### Finding the pressure at which NiRuSi2 (P4/mmm) reaches a target maximum zone-centre phonon frequency without LO shift

At which pressure does the maximum zone-centre phonon frequency without LO shift of NiRuSi2 (P4/mmm) come to 464.0 cm⁻¹, within 0.9 cm⁻¹? This was determined from r2SCAN calculations in VASP. Within this study, runs can be made at 0, 1.5, 3 and 6 GPa and at no other setting.

A first calculation at 0 GPa results in 454.9 cm⁻¹. 1.5 GPa was tried next, because the first run, made at the end of the range of settings, gave a value that was too low and left candidates on one side only. It gave 459.7 cm⁻¹. From a straight line through the two most recent points, the target lies at roughly 2.8 GPa. At 3 GPa, the closest setting available, we obtain 464.3 cm⁻¹. The result agrees with the target of 464.0 cm⁻¹ within the tolerance, so the search stopped here.